Exercise: at which thickness of a film with (001) faces does the work function of Au (fcc) reach 5.178 eV, within 0.006 eV? We answer this with calculations using PBEsol in GPAW. Calculations are available only at 4.2, 6.2, 8.3 and 10.4 Å.

At 10.4 Å, the first calculation gives 5.163 eV. Since the first run sits at the end of the range and gives a value that is too low, only one direction is open. We try 6.2 Å. This gives 5.253 eV.

Now the target is bracketed by 6.2 Å and 10.4 Å. A run at 8.3 Å gives 5.179 eV. The result lies within the tolerance. We are done after three runs.

All runs so far are collected in the following table, in order.

| thickness (Å) | work function (eV) |
|---|---|
| 10.4 | 5.163 |
| 6.2 | 5.253 |
| 8.3 | 5.179 |